## Matching a wanted quasiparticle mass enhancement within crystals of space group P4/mmm

This section describes a search over 10 crystals of space group P4/mmm. The target is a quasiparticle mass enhancement of 1.49, with a tolerance of 0.02, and each quasiparticle mass enhancement is computed with PBEsol+DMFT in w2dynamics, one candidate at a time. We took the structures as relaxed with r2SCAN and did not relax them again. The calculations assume a paramagnet at 600 K. The table below gives the maximum lasting d-shell moment for each candidate, taken from earlier calculations.

\begin{tabular}{lr}
\hline
candidate & max. lasting moment of a d shell (μB) \\
\hline
Ti2TaBi & 0.14 \\
InNiAu2 & 0.14 \\
NbAl3Mo4 & 0.11 \\
BaCuO2 & 0.10 \\
YAl2Ni & 0.11 \\
NbAl5Ni4 & 0.07 \\
NiIrSi4 & 0.00 \\
Al2PtRu & 0.00 \\
CdCo2Si & 0.19 \\
Al3CuRu2 & 0.04 \\
\hline
\end{tabular}

Earlier results suggest a useful rule for crystals of space group P4/mmm: those with a larger maximum lasting d-shell moment mostly have a larger quasiparticle mass enhancement. The search followed this rule.

The search begins with NbAl5Ni4. Its quasiparticle mass enhancement is 1.15. The result is below the target. We therefore pick CdCo2Si, whose maximum lasting d-shell moment is larger at 0.19 μB, and obtain 1.49. This crystal is the one the search was after. Finding it took two runs in total.